# A search for ionisation energy among films that contain cadmium

This search uses PBEsol in Quantum ESPRESSO 7.5 to calculate the ionisation energy of 11 films that contain cadmium, one at a time, until one comes to 5.345 eV within 0.040 eV.

Earlier calculations already give the mean nearest-neighbour distance of each candidate:

```
candidate         crystal structure                    film  mean nearest-neighbour distance (Å)
CaCdTe2(110)                      –  9 Å, Cd at the surface                                2.926
CdHgTeS(11-20)                    –   9 Å, S at the surface                                2.593
MgCd2S3(11-20)                 P3m1                   4.1 Å                                2.409
Cd2SnO4(010)                   Pbam                  10.0 Å                                2.101
ZnCdTe2(110)                  I-42d                   6.7 Å                                2.635
CdHgSeS(11-20)                  R3m                   4.2 Å                                2.487
Cd5TeSeS3(11-20)                R3m                   8.5 Å                                2.532
CdSe2O5(001)                   C2/c                  13.1 Å                                1.771
CdZnS2(110)                   I-42d                   6.0 Å                                2.315
MgZn2Cd2Te5(010)               Imm2                   4.5 Å                                2.644
Zn4CdTe5(11-20)                 R3m                   8.7 Å                                2.612
```

Earlier results for films that contain cadmium show that those with a larger mean nearest-neighbour distance mostly have a lower ionisation energy, which helps guide the choice.

We start with CdSe2O5(001). Its ionisation energy comes out at 6.641 eV. Too high, so the next pick has a larger mean nearest-neighbour distance. That is MgZn2Cd2Te5(010), at 2.644 Å, and it comes out at 5.429 eV. The result is above the target. Moving to a larger mean nearest-neighbour distance, we try CaCdTe2(110) (2.926 Å), which gives 5.371 eV. That matches 5.345 eV closely enough, so this crystal is the one.